To find a crystal with a volume per atom of 10.6 Å³ (tolerance 0.2 Å³) among 11 crystals that contain nitrogen, we calculated candidates individually with r2SCAN+rVV10 in the unnamed plane-wave code.

The table below lists the known mean atomic mass of each candidate.

```
candidate         mean atomic mass (u)
BN (rock salt)                      12
BN (R3m)                            12
AlN (P6_3/mmc)                      20
TaN (rock salt)                     97
GaAl3N4 (P4/mmm)                    26
GaN (Cmcm)                          42
BN (P6_3/mmc)                       12
Ti2SiN4 (C2/m)                      26
Al2GaN3 (Imm2)                      28
BN (zinc blende)                    12
Ta2N (P-3m1)                       125
```

The choice of the next candidate was based on earlier results for crystals that contain nitrogen, in which a higher mean atomic mass mostly accompanies a larger volume per atom.

Starting with Ta2N, we obtain a volume per atom of 13.3 Å³.

Being too high, the value calls for a lower mean atomic mass. For TaN, with 97 u, the result is 10.6 Å³.

Since its value matches the target of 10.6 Å³ within the tolerance, this crystal is the one that was looked for.